The task was to identify, among 9 crystals that contain tin, a crystal with a mean nearest-neighbour distance of 2.54 Å ± 0.03 Å. I calculated candidates one by one using rev-vdW-DF2 in VASP 6.6.1. I list the candidates with their mean atomic mass, which was available before the search.

| candidate | structure | mean atomic mass (u) |
|---|---|---|
| Sc2GeSnTe5 | R3m | 102.14 |
| SnPbO2 | Cm | 89.48 |
| WMoSn2Se8 | Imm2 | 95.75 |
| ZrSnCl6 | P-31m | 52.83 |
| GeSnSe2S2 | Pm | 68.90 |
| SnPbSe2 | Pmn2_1 | 120.96 |
| Sn8TeS7 | Cm | 81.36 |
| VSn3Se8 | P-3m1 | 86.57 |
| MgSnO2 | Imma | 43.75 |

Among crystals that contain tin, earlier results indicate that a higher mean atomic mass usually comes with a larger mean nearest-neighbour distance. This tells me which candidate to try. My first calculation was for Sc2GeSnTe5. It gave 2.88 Å. The result is above the target. Next came GeSnSe2S2, with a lower mean atomic mass of 68.90 u, which gave 2.54 Å. That matches the target of 2.54 Å within the tolerance, so this is the crystal I was after.